This section describes a search among 11 crystals that contain phosphorus for a Debye temperature of 602.55 K, with a tolerance of 10.00 K. Calculations are performed with r2SCAN in the unnamed code, one candidate at a time. Values of mean nearest-neighbour distance from earlier calculations are given for each candidate in the following table.

```
candidate      structure  mean nearest-neighbour distance (Å)
FePI              Pmn2_1                                 2.38
NaScZn4P4           P2/m                                 2.45
CuAgSi4P6             Cm                                 2.25
In2AsP              R-3m                                 2.78
PNO           I2_12_12_1                                 1.57
ZnSiP2             I-42d                                 2.28
Co2P        antifluorite                                 2.21
Ga6Sb3As2P          P3m1                                 2.50
SnP            rock salt                                 2.78
Al5InP6             P31m                                 2.38
Al5AsP3N            Imm2                                 2.26
```

The choice of candidates is guided by earlier results for crystals that contain phosphorus, in which a larger mean nearest-neighbour distance mostly goes with a lower Debye temperature.

A first calculation is made for Ga6Sb3As2P, yielding 304.87 K. A smaller mean nearest-neighbour distance is sought in the next candidate because the last result lies below the target. This leads to PNO, with 1.57 Å, which gives 657.98 K. This result is above the target, so a crystal with a larger mean nearest-neighbour distance is taken next: Co2P, whose mean nearest-neighbour distance is 2.21 Å. It gives 602.19 K. This is within the tolerance around the target of 602.55 K, so this crystal is the one sought. The search is ended after three runs.